Among 10 crystals of space group P6_3/mmc, we look for one with a density of states near the Fermi level of 0.37 states/eV per atom, to within 0.02 states/eV per atom. Calculations use r2SCAN+rVV10 in VASP, one candidate per run. These calculations start from structures that had already been relaxed with PBE.

The mean atomic mass of each candidate is already known and listed below:

```
candidate  mean atomic mass (u)
TiP                        39.4
Zr2CS                      56.6
VHI                        59.6
CsCuCl3                    60.6
Co3Ir                      92.3
Nb2GaC                     66.9
TiC                        29.9
MoN                        55.0
CsCuI3                    115.4
TiSb                       84.8
```

Among crystals of space group P6_3/mmc, a higher mean atomic mass has mostly gone with a higher density of states near the Fermi level in earlier results, and this guides which candidate we try.

The calculation for Co3Ir, our first candidate, gives a density of states near the Fermi level of 0.81 states/eV per atom.

That result is too high, so a crystal with a lower mean atomic mass comes next: MoN, whose mean atomic mass is 55.0 u. It gives 0.36 states/eV per atom.

The value is within the tolerance, so the search ends with this crystal after two runs.